**Finding the right biaxial strain in the (0001) plane for a chosen minimum direct gap in Al5InSb6 (P31m)**

The question here is which biaxial strain in the (0001) plane brings the minimum direct gap of Al5InSb6 (P31m) to 0.80 eV, within 0.02 eV. We answer it with PBE calculations in CP2K. Runs are possible at -2, -1, 0, +1 and +2 %, and at no other settings.

The first run, at +1 %, gives 0.68 eV. That lies below the target. To see which way to go, a second run is made at -1 %, and it gives 0.93 eV.

The last two runs, joined by a straight line, reach the target at roughly 0.0 %. So the next run is at 0 %, the nearest setting available, giving 0.81 eV. That is close enough, and the search ends.